This brief looks among 12 crystals that contain tantalum for one with a mean nearest-neighbour distance of 2.83 Å, with a tolerance of 0.03 Å. Runs use r2SCAN+D3(BJ)-ATM in the unnamed plane-wave code, one candidate at a time.

Known values of the mean atomic mass for the candidates:

| candidate | structure | mean atomic mass (u) |
|---|---|---|
| Ta5Te2 | I4/mmm | 166 |
| TaBiBr8 | P2/m | 103 |
| TaWTeS3 | P3m1 | 98 |
| ZrTa3C4 | Pm-3m | 85 |
| Sr2TaAlO6 | Fm-3m | 48 |
| TaMo2N3 | P-6m2 | 69 |
| TaCuAg2Te4 | P-42m | 121 |
| K2TaNbO6 | Pm | 45 |
| TaNbAl2O8 | Cm | 38 |
| HfTi2Ta2Si5 | R3m | 78 |
| Ba3Ta2O8 | R-3m | 69 |
| Ba2TaAlO6 | Fm-3m | 58 |

For crystals that contain tantalum, earlier results show mean atomic mass and mean nearest-neighbour distance mostly rising together: a higher mean atomic mass usually means a larger mean nearest-neighbour distance. I pick candidates accordingly. I start with Ba2TaAlO6, which gives 2.14 Å. That is too low, so I turn to a crystal with a higher mean atomic mass: Ta5Te2, at 166 u. It gives 2.87 Å. That is too high, so I turn to a crystal with a lower mean atomic mass: TaCuAg2Te4, at 121 u. It gives 2.62 Å. Search ended without a match. The results and the guiding rule point to a mean atomic mass between 121 u and 166 u, but none of the remaining candidates falls in that interval. Closest result: Ta5Te2, with 2.87 Å.